Here is a search problem. Which of these 14 crystals of space group P2_1/c has a volume per atom of 14.20 Å³ to within 0.70 Å³? We answer it with VASP at the PBEsol level, one candidate after another.

The table below gives the mean atomic mass of each candidate, which is known beforehand.

```
candidate	mean atomic mass (u)
Pd7Se2	100.32
TaNO	70.32
LiZnN	28.78
FeNiB2	34.04
La2ZrPbO6	67.22
LiSb3O8	41.68
BaPO3	43.26
SiP2O7	20.20
TaVO4	49.31
LaCuS2	66.64
LiScTe4	93.72
CrPbO4	53.87
CsGaSe3	87.91
ZrNF	41.41
```

This trend holds for crystals of space group P2_1/c in earlier results: a higher mean atomic mass mostly comes with a larger volume per atom. It helps us decide which candidate to try.

The first candidate is LiSb3O8. Its volume per atom comes out as 11.44 Å³. Since the result is too low, TaVO4 comes next. Its mean atomic mass of 49.31 u is higher. The calculation gives 10.90 Å³. So TaVO4 did not behave as the rule of thumb predicts. The mean atomic mass does not tell the whole story, but we continue the search. Being below the target, the result points to a higher mean atomic mass. For LaCuS2 (mean atomic mass 66.64 u), the calculation gave 19.81 Å³. Using a linear estimate through the last two points, we aim for a mean atomic mass of about 55.73 u. That leads us to CrPbO4, with 53.87 u, and the result is 14.44 Å³. That matches the target of 14.20 Å³, so the search ends with this crystal.